Search over biaxial strain in the (0001) plane for a chosen density of Nb3N2 (R-3m)

Target: a density of 8.021 g/cm³ for Nb3N2 (R-3m), within 0.010 g/cm³. Calculations with PBE in VASP search over biaxial strain in the (0001) plane. Available settings for runs: 0, +1, +2 and +3 %, and none in between.

The search starts at 0 % and gets 8.102 g/cm³. It is known that stretching a crystal usually lowers its density. With the current value too high, the next setting is +1 %, giving 8.014 g/cm³. The result lies within tolerance, and the search is complete after two runs.